# A target band gap among crystals of space group R-3m

We search 13 crystals of space group R-3m for a band gap of 2.945 eV, within 0.100 eV. Candidates are calculated one by one with r2SCAN in VASP. The table below shows the formation energy of each candidate, as found in earlier calculations.

| candidate | formation energy (eV/atom) |
|---|---|
| Li4SeS | −1.4682 |
| HfSnO4 | −2.7254 |
| Sn2Te3S | −0.1896 |
| LiIn2Ag2 | −0.1531 |
| Ca3P2O8 | −3.1708 |
| TiNbN2 | −1.5826 |
| AlAg4 | −0.0137 |
| RbPt2S3 | −0.8279 |
| ZnSnN2 | 0.1279 |
| MgZn4O5 | −1.8541 |
| Pb5Se3S2 | −0.6970 |
| HfSnH4 | 0.0519 |
| Cs4MnNi3F12 | −2.7084 |

For crystals of space group R-3m, earlier results show that a higher formation energy mostly goes with a smaller band gap. This guides the choice. TiNbN2 is tried first. Its band gap is 0.000 eV. This lies below the target. We move to a lower formation energy and pick HfSnO4 (−2.7254 eV/atom). It gives 2.947 eV. The target was 2.945 eV, and this crystal meets it. We stop after two runs.